## A wanted band gap within a set of crystals of four elements

Here we search 10 crystals of four elements for a band gap of 0.934 eV within 0.100 eV. We run HSE06@PBE calculations in GPAW, one candidate after the other. Before these calculations, the structures had been relaxed with PBE, which is not the method used for the values here. The mean atomic mass of all candidates is known beforehand and is given in the table.

```
candidate,structure,mean atomic mass (u)
Li8Ge2SO7,Pm,19
In2CdTe2Se2,Ama2,108
CsZr2InO6,P4/mmm,53
Na4MgTe2Cl2,I4/mmm,49
KLaSn2O6,Fm-3m,51
ZrSi2GeO8,I-4m2,29
YAlGaN3,Cm,38
ZrSi4GeN8,Pm,28
Al2Ga3As4P,Cm,59
Zn5CdSeS5,P3m1,57
```

Earlier results for crystals of four elements show that those with a higher mean atomic mass mostly have a smaller band gap. We use this to guide the choice. We begin with KLaSn2O6, which gives 2.812 eV. That is too high, so we turn to a crystal with a higher mean atomic mass: Al2Ga3As4P, with 59 u. It gives 1.710 eV. Too high. We therefore choose In2CdTe2Se2, with a higher mean atomic mass of 108 u, and obtain 0.788 eV. After three runs, the search ends without a match. The results so far, together with the rule that guided the search, place the wanted crystal at a mean atomic mass between 59 u and 108 u, but none of the untried candidates falls in that range. The closest result was that of In2CdTe2Se2, at 0.788 eV.